### The share of Zn replaced by Mg at which Zn3Be2O5 (Imm2) reaches a target band gap

At which share of Zn replaced by Mg does the band gap of Zn3Be2O5 (Imm2) reach 2.948 eV, within 0.100 eV? PBEsol calculations in GPAW 26.7.0 answer this. Only 0, 33.3, 66.7 and 100 % are available as settings for the runs.

We start at 100 % and obtain 3.967 eV.

The run at the extreme setting returns a value above the target. This leaves settings on one side only, and the next candidate there is 66.7 %. It yields 2.962 eV.

We accept this result, since it falls within the tolerance around the target 2.948 eV. The search ends after two runs.